The task for ZnSe (wurtzite) is to find the thickness of a film with (10-10) faces that brings its band gap to 1.66 eV, within 0.03 eV, using PBE calculations in VASP. Runs can be done at 3.5, 7, 10.5 and 14 Å only.

At 7 Å, the first calculation returns 1.81 eV.

That is too high, and one run does not show which way to move, so a second run goes at 3.5 Å. It gives 2.22 eV.

The last step moved away from the target, so the search turns to 10.5 Å on the opposite side, with 1.64 eV.

Close enough to 1.66 eV. Done after three runs.